**Screening crystals that contain indium by minimum direct gap**

We calculate the minimum direct gap of 10 crystals that contain indium one after another, with HSE06 in VASP, until one lands within 0.080 eV of 2.468 eV. The geometries are those relaxed beforehand with PBEsol.

The following list shows the mean atomic mass, known for all candidates.

```
candidate	structure	mean atomic mass (u)
YScIn2N4	R3m	52
CsRbInAgBr6	F-43m	92
YGa2InO6	P-3m1	44
ScInN2	R3m	47
GaIn3SbP3	Pmm2	79
YScInN3	Imm2	48
AlGaIn2Sb4	Pmm2	102
Al3Ga3In2N8	Pm	39
InGaZnO4	R3m	45
YAlIn2N4	Pm	50
```

Earlier results on crystals that contain indium guide the selection. Where the mean atomic mass is higher, the minimum direct gap is mostly smaller.

The first calculation treats CsRbInAgBr6 and yields 1.163 eV. The result stays under the target. The next candidate, YScIn2N4, has a lower mean atomic mass (52 u) and gives 2.487 eV. This crystal is the one the search looks for, and the search ends after two runs.